The density of states near the Fermi level of FeI2 (single layer) and the biaxial strain in its plane needed to hit the target

I wanted to find the biaxial strain in its plane at which FeI2 (single layer) has a density of states near the Fermi level of 1.48 states/eV per atom (tolerance 0.01 states/eV per atom), so I ran GPAW with RPBE at several settings. The atomic positions and cells were taken from a prior PBE relaxation. The settings available to me are -2.4, -1.2, 0, +1.2 and +2.4 %, and nothing in between.

I started at 0 % and got 1.40 states/eV per atom. The value was below the target. Since a single run doesn't show the direction, I made a second one at −1.2 %, which gave 1.35 states/eV per atom.

A linear estimate from the two latest runs gives about +1.9 %. The nearest available setting is +2.4 %, and there the result was 1.48 states/eV per atom. That falls within the tolerance, so I did not need further runs. It took three runs in all.